The task: find the biaxial strain in the (100) plane at which Ga2Ru (Fddd) has a mean nearest-neighbour distance of 2.536 Å, give or take 0.004 Å. Each trial is an r2SCAN-L calculation run in VASP 6.6.1. For this exercise, a calculation can be done at -2, -1, 0, +1 and +2 %, but not in between or beyond these values.

The first run, at 0 %, gives 2.568 Å. With the result too high, we use a piece of physics: stretching a crystal usually moves its atoms apart. That puts the next setting at −1 %, and the calculation gives 2.551 Å. The last two runs define a straight line that meets the target at around −1.9 %. At −2 %, the closest setting, we get 2.534 Å. That is close enough to the target of 2.536 Å, and we can stop.